Finding a crystal with a set net spin moment per atom among films with (010) faces

Which of 11 films with (010) faces reaches a net spin moment per atom of 0.93 μB, within 0.03 μB? We answer this with PBE in Quantum ESPRESSO, calculating one candidate at a time. From earlier calculations, the density of states near the Fermi level of every candidate is known:

```
candidate        crystal structure                     film  DOS within 0.2 eV of the Fermi level (states/eV per atom)
MnRuP2(010)                 Pmc2_1                    6.1 Å                                                       0.83
TiRuO4(010)                   Cmmm                   10.0 Å                                                       0.46
CrNiTe2(010)                  Imm2                    5.7 Å                                                       0.79
TiCrO4(010)                   Cmmm                    9.7 Å                                                       0.33
MgCu2O3(010)                  Pmmn                    9.5 Å                                                       0.45
NbMnB2(010)                   Amm2                    4.8 Å                                                       0.78
TiVO4(010)                    Cmmm                   13.2 Å                                                       0.38
HfTi2NbSi4(010)                  –  10 Å, Nb at the surface                                                       0.68
FeCoB2(010)                 P2_1/m                    6.0 Å                                                       0.67
Ti2Fe3Co5(010)                   –  10 Å, Ti at the surface                                                       0.98
La2Ni2SiC3(010)                  –   9 Å, Si at the surface                                                       0.60
```

Earlier results for films with (010) faces show that those with a higher density of states near the Fermi level mostly have a larger net spin moment per atom. This guides the choice among the candidates.

1. The search begins with TiRuO4(010), which gives 0.26 μB.
2. To raise the value, the next candidate is CrNiTe2(010), with a higher density of states near the Fermi level of 0.79 states/eV per atom. It gives 0.93 μB.

The result falls within the tolerance of the target, so this crystal is the one sought, found after two runs.